I search 13 films that contain silicon for an electron affinity of 1.421 eV ± 0.100 eV, calculating one candidate after another with PBEsol in VASP. Earlier calculations supply the following band gaps for the candidates.

```
candidate             crystal structure                    film  band gap (eV)
TiSiO4(010)                      Pmc2_1                  15.3 Å           3.12
Zn5Si5Te2C5S3(11-20)                  –  8 Å, Te at the surface           0.62
SiTe2(110)                        I-42d                   6.7 Å           1.01
TiSiC2(11-20)                      P3m1                   9.7 Å           0.95
Si3GeC2(100)                         C2                   5.0 Å           0.17
MgSiO3(100)                           –  12 Å, O at the surface           4.52
Si4GeC(100)                        Imm2                   3.6 Å           0.20
Mg6SiGe2(001)                      Immm                  20.2 Å           0.20
Zr3Si3H2N6F4(010)                     –   7 Å, H at the surface           2.47
Si2Sn(100)                        I-4m2         8.2 Å, H-capped           0.72
BaSiN2(001)                        Cmce                   3.8 Å           1.39
ZrSiSeO3(110)                         –  9 Å, Se at the surface           1.25
CsKSiF6(110)                      F-43m                   9.1 Å           6.62
```

Within films that contain silicon, earlier results link a larger band gap to a smaller electron affinity in most cases. I let this steer the search.

The first candidate is Si2Sn(100), and its electron affinity comes out as 3.748 eV. Too high. I pick MgSiO3(100), with a larger band gap of 4.52 eV, and get 3.235 eV. Above the target, so the next candidate should have a larger band gap. CsKSiF6(110), at 6.62 eV, gives 1.364 eV. The result is close enough to 1.421 eV. I take this crystal as the answer.